# Setting the minimum direct gap of NaSbO3 (R-3) through the choice of thickness of a film with (10-11) faces

The task is to find the thickness of a film with (10-11) faces that puts the minimum direct gap of NaSbO3 (R-3) at 2.26 eV, with a tolerance of 0.01 eV. We calculate with r2SCAN, using VASP. The crystal structures were relaxed beforehand with PBE, a different method from the one used here. The available settings are 4.5, 9, 13.5 and 18 Å. There are no runs at any other setting.

First run, at 13.5 Å: 2.29 eV.
Too high, and one run alone gives no direction. At 18 Å the result is 2.26 eV.
Inside the tolerance. The search finishes after two runs.